This entry searches 9 crystals that contain oxygen for an elastic constant C12 of 114 GPa. A deviation of 1 GPa is accepted. Each candidate is calculated in turn with PBEsol+U in VASP 6.6.1.

Earlier calculations give the volume per atom of each candidate. The table lists these values.

| candidate | structure | volume per atom (Å³) |
|---|---|---|
| TiSiO4 | I-4m2 | 10.26 |
| Cd2SeO | P-4m2 | 21.11 |
| Sr2ZnTeO6 | Fm-3m | 12.16 |
| Ba2ZnTeO6 | Fm-3m | 13.17 |
| PbTiO3 | cubic perovskite | 12.30 |
| NiO | rock salt | 8.74 |
| MgO | rock salt | 9.32 |
| CrPbO3 | cubic perovskite | 11.40 |
| HfPbO3 | cubic perovskite | 13.79 |

This search draws on earlier results for crystals that contain oxygen. In those, the elastic constant C12 was mostly lower when the volume per atom was larger. The next candidate is chosen accordingly.

The search starts with Cd2SeO. The result is 75 GPa.

The target is higher. Hence HfPbO3 is tried, whose volume per atom is smaller at 13.79 Å³. Its value is 92 GPa.

A result that is too low calls for a smaller volume per atom. The candidate CrPbO3 has 11.40 Å³. It yields 166 GPa.

The last two results, joined by a straight line, suggest a volume per atom of about 13.08 Å³. Among those left, Ba2ZnTeO6 (13.17 Å³) is closest, and it gives 114 GPa.

The crystal matches the target within the tolerance. No further candidates are needed.